I want to find the biaxial strain in the (110) plane at which Cd2SO (P4/mmm) has an in-plane stress of −0.936 GPa, within 0.200 GPa. For this, I run r2SCAN calculations in VASP 6.6.1. The set of settings I can compute is fixed to -1, -0.5, +0.5 and +1 %, and no other setting can be checked.

The first run, at +1 %, gives 1.628 GPa. The result so far is too high. Since more stretching needs more tensile stress, I move to −0.5 %, which gives −0.909 GPa. With this the target is met, and I close the search after two runs.